The question here is at which biaxial strain in the (0001) plane the volume per atom of CaYMg4 (P-6m2) reaches 26.5 Å³, within 0.1 Å³. We answer it with WC calculations in SIESTA 5.4.2. The choice is limited to -1.6, -0.8, 0, +0.8 and +1.6 %. Runs at other settings are not possible.

We start at 0 % and obtain 26.2 Å³. The result so far is too low, and stretching a crystal usually gives it more volume. On that basis the search continues with +1.6 %, which returns 26.8 Å³. The last two points, joined by a straight line, suggest about +0.80 %. We take the nearest available setting, +0.8 %, which gives 26.5 Å³. This meets the target of 26.5 Å³ within the tolerance, so no further runs are needed.

The following table gathers the runs described so far, in the sequence in which they were made.

| strain (%) | volume per atom (Å³) |
|---|---|
| 0 | 26.2 |
| 1.6 | 26.8 |
| 0.8 | 26.5 |